Here we have 13 crystals of space group P4/mmm. We want one whose density is 5.86 g/cm³, give or take 0.10 g/cm³. The runs use PBEsol in VASP 6.6.1, one candidate at a time.

The mean atomic mass is already known for every candidate. The table lists it.

```
candidate   mean atomic mass (u)
Sr2FeNiO6                  38.58
HfGe2SnO6                  53.85
Nd2FeNiO6                  49.90
Cs2FeAgCl6                 64.22
Ca2MnNiO6                  28.98
CdPbSe2                   119.39
Co4Ni5Mo3                  68.09
Sc2SeN                     45.72
CaSm                       95.22
NbO2F                      35.98
BaCaNb2O6                  45.92
Sc2CoSn                    66.89
La6ZnPbC2                 113.01
```

For crystals of space group P4/mmm, earlier results link mean atomic mass and density. Where the mean atomic mass is higher, the density is mostly higher too. This helps us pick candidates.

The first candidate is Nd2FeNiO6. Its density comes out as 7.79 g/cm³. This is too high. So we pick a crystal with a lower mean atomic mass: Ca2MnNiO6, with 28.98 u. It gives 4.73 g/cm³. Linear estimate puts the mean atomic mass at about 36.71 u, so NbO2F (35.98 u) is next. It gives 3.96 g/cm³. The rule of thumb did not work for NbO2F. Its result lies further from the target. The mean atomic mass is only part of the story. We go on. Next comes BaCaNb2O6, chosen for its higher mean atomic mass of 45.92 u because the last result was too low, and it yields 5.82 g/cm³. It is within the tolerance, so the search ends with this crystal.